# Locating a specified maximum zone-centre phonon frequency without LO shift among crystals of space group I4/mmm

One candidate at a time, PBEsol calculations in VASP 6.6.1 give the maximum zone-centre phonon frequency without LO shift of 15 crystals of space group I4/mmm, until one reaches 108 cm⁻¹ within 20 cm⁻¹.

Already known for every candidate is the mean atomic mass, listed here:

```
candidate   mean atomic mass (u)
TiGe3                       66.4
K2HgO2                      62.2
HfF2                        72.2
Au3Sn                      177.4
Ca2ZnCl2O2                  35.5
CoAg2                       91.6
Ca4Sb2O                     60.0
W2Mo3                      131.1
LuCu2Si2                    71.6
SrCu2Se2                    74.5
NiAuSn                     124.8
Li3SbO4                     25.8
Ta2Mo5                     120.2
SnPb4Te5                   158.6
CsRe2P2                    113.5
```

In crystals of space group I4/mmm, the maximum zone-centre phonon frequency without LO shift is mostly lower when the mean atomic mass is higher, as earlier results show. The search uses this trend to pick candidates. The first run, for SrCu2Se2, yields a maximum zone-centre phonon frequency without LO shift of 187 cm⁻¹. Since the value is above the target, a crystal with a higher mean atomic mass is chosen next. This is CoAg2, at 91.6 u, and it gives 212 cm⁻¹. Against expectation, CoAg2 moves the result away from the target. Since mean atomic mass does not account for everything, the search proceeds. With the value too high, CsRe2P2 follows, with a higher mean atomic mass of 113.5 u. It yields 404 cm⁻¹. The rule of thumb fails for CsRe2P2, whose result is further from the target. Other factors besides mean atomic mass play a part, and the search continues. To lower the result, the search moves to a higher mean atomic mass, choosing Au3Sn (177.4 u). Its result is 127 cm⁻¹. That is within the tolerance, which ends the search with this crystal.